The search looked for a maximum zone-centre phonon frequency without LO shift of 396.5 cm⁻¹, within 10.0 cm⁻¹, among 9 crystals of space group P-43m. Each candidate was calculated in turn in CP2K at the LDA level.

Earlier calculations had given the bulk modulus for each candidate, listed in the table below.

```json
[
  {"candidate": "Si3Ge5", "bulk modulus (GPa)": 82.6},
  {"candidate": "Rb4TiSe4", "bulk modulus (GPa)": 20.1},
  {"candidate": "Ge7C", "bulk modulus (GPa)": 88.9},
  {"candidate": "Si5Sn3", "bulk modulus (GPa)": 72.6},
  {"candidate": "B4P3N", "bulk modulus (GPa)": 200.0},
  {"candidate": "Sn5C3", "bulk modulus (GPa)": 98.4},
  {"candidate": "Al4PN3", "bulk modulus (GPa)": 157.3},
  {"candidate": "In4Sb3P", "bulk modulus (GPa)": 51.1},
  {"candidate": "InB3P4", "bulk modulus (GPa)": 129.5}
]
```

Among crystals of space group P-43m, a higher bulk modulus had mostly gone with a higher maximum zone-centre phonon frequency without LO shift in earlier results. The choice was guided by this. Sn5C3 was calculated first. Its maximum zone-centre phonon frequency without LO shift was 498.6 cm⁻¹. A candidate with a lower bulk modulus was needed because the result was too high. Si5Sn3, with 72.6 GPa, gave 434.7 cm⁻¹. A straight line through the last two results put the target at a bulk modulus of about 57.2 GPa. Of the remaining candidates, In4Sb3P came nearest, at 51.1 GPa, and it gave 283.3 cm⁻¹. After three runs, the search ended without a match. The results so far and the rule that guided the search placed the bulk modulus of the wanted crystal between 51.1 GPa and 72.6 GPa, but none of the untried candidates fell in that range. The closest result was that of Si5Sn3, at 434.7 cm⁻¹.